We search 12 crystals of space group Imm2 that contain oxygen for one with an effective electron mass of 0.76 mₑ, within 0.05 mₑ, computing candidates one by one with PBEsol in VASP 6.6.1.

For each candidate, the minimum direct gap from earlier calculations is as follows.

```
candidate     minimum direct gap (eV)
ScGaCu2O4                       1.490
TaNbAl2O8                       2.262
SrZrAl2O6                       3.468
Na2LiN3O6                       2.259
Zr2Pb4Sb2O13                    2.067
Zn3SnO4                         1.887
ZnSiO3                          2.506
LaYAl2O6                        4.104
HfSiGePbO8                      0.714
LaScAl2O6                       3.699
Mg2CdSnO4                       1.705
GaInCu2O4                       0.613
```

Among crystals of space group Imm2 that contain oxygen, a larger minimum direct gap has mostly gone with a larger effective electron mass in earlier results, and the search uses this as a guide. First up is ScGaCu2O4: 0.61 mₑ. The value lies below the target. Next is Mg2CdSnO4, whose minimum direct gap of 1.705 eV is larger, and it gives 0.77 mₑ. Here the search ends, since this is the crystal that was looked for.